### Selection of a candidate from crystals that contain tungsten on the basis of density of states near the Fermi level

Which of 11 crystals that contain tungsten has a density of states near the Fermi level of 0.39 states/eV per atom within 0.02 states/eV per atom? To answer this, candidates were calculated one after another using PBEsol as implemented in VASP 6.6.1.

Earlier calculations provide the mean nearest-neighbour distance for every candidate. These values are collected in the following table.

| candidate | structure | mean nearest-neighbour distance (Å) |
|---|---|---|
| TiNiCuW | P4mm | 2.52 |
| WSiC2 | R3m | 1.93 |
| Rh7W | Fm-3m | 2.69 |
| Ta2W2Mo | Fmm2 | 2.72 |
| TiWC | I-4m2 | 2.04 |
| TiWN | Pmn2_1 | 2.06 |
| ZrHf2WSi4 | Pmm2 | 2.62 |
| Nb2WCN2 | C2 | 2.20 |
| ZrHfW2C4 | C2/m | 2.21 |
| Al6WMo | P4/mmm | 2.68 |
| Nb2W2CN | P4mm | 2.16 |

The choice of the next candidate draws on earlier results for crystals that contain tungsten, in which a larger mean nearest-neighbour distance was mostly accompanied by a higher density of states near the Fermi level.

We began with TiWN, obtaining a density of states near the Fermi level of 0.49 states/eV per atom.

This is too high, so a crystal with a smaller mean nearest-neighbour distance was chosen next: WSiC2, with a mean nearest-neighbour distance of 1.93 Å. It gives 0.39 states/eV per atom.

This crystal is therefore the one sought, and the search ends here.